Matching a target defect formation energy within thorium vacancies

This search covers 11 thorium vacancies. The target defect formation energy is 3.8 eV, within 0.2 eV. Candidates are calculated one after the other with PBEsol in the unnamed code.

For each candidate, earlier calculations provide the outward shift of the neighbours. These values are listed below.

| candidate | crystal structure | defect | mean outward shift of neighbours (Å) |
|---|---|---|---|
| ThSi | P6_3/mmc | Th vacancy, cell of 31 atoms | 0.01 |
| ThRu2B2 | Fddd | Th vacancy, cell of 29 atoms | 0.03 |
| Th3Y | Cu3Au type | Th vacancy, cell of 31 atoms | -0.01 |
| Th2CeO6 | Immm | Th vacancy, cell of 35 atoms | 0.15 |
| ThPt2 | cubic Laves | Th vacancy, cell of 23 atoms | -0.09 |
| ThSi2 | I4_1/amd | Th vacancy, cell of 29 atoms | -0.04 |
| ThFe2SiC | Cmcm | Th vacancy, cell of 29 atoms | 0.02 |
| ThAlRh | P-62m | Th vacancy, cell of 26 atoms | -0.02 |
| ThAu | Cmcm | Th vacancy, +1.5% biaxial strain in the (001) plane, cell of 23 atoms | 0.05 |
| Th3Al2 | P4/mbm | Th vacancy (6-fold site), cell of 29 atoms | -0.36 |
| ThCu2 | P6/mmm | Th vacancy, cell of 35 atoms | -0.06 |

Earlier results for thorium vacancies show a trend. Those with a larger outward shift of the neighbours mostly have a higher defect formation energy. This guides the choice of candidates. First candidate: the Th vacancy in Th3Al2. Its defect formation energy comes out at 2.6 eV. The result is too low. Next is a crystal with a larger outward shift of the neighbours: the Th vacancy in ThPt2, with -0.09 Å. It gives -2.6 eV. This step went away from the target, although the rule of thumb said otherwise. So the outward shift of the neighbours does not explain everything. The Th vacancy in ThPt2 is set aside, and the search continues. As the value is below the target, the Th vacancy in ThRu2B2 is chosen next for its larger outward shift of the neighbours of 0.03 Å. It yields 4.6 eV. A linear estimate places the target near an outward shift of the neighbours of 0.02 Å. The next candidate is the Th vacancy in ThFe2SiC (0.02 Å), the closest of those remaining, with a result of 5.4 eV. The result for the Th vacancy in ThFe2SiC moved away from the target. This goes against the rule of thumb. So the outward shift of the neighbours is not all that counts. The search goes on. To bring the value down toward the target, we pick a crystal with a smaller outward shift of the neighbours, namely the Th vacancy in ThAlRh with -0.02 Å. It yields 3.9 eV. This crystal meets the target. The search is complete.